At which thickness of a film with (110) faces does the mean nearest-neighbour distance of Ni (fcc) reach 2.389 Å, within 0.004 Å? Calculations with PET-OMat-S in UPET answer this. Calculations can be run at 3.7, 6.2, 8.7 and 11.2 Å only.

At 8.7 Å the result is 2.409 Å. Too high, with no direction known from one run. A second run at 3.7 Å yields 2.348 Å. The results at 3.7 Å and 8.7 Å bracket the target. At 6.2 Å, between them, the result is 2.391 Å. This meets the target within the tolerance. The search ends after three runs.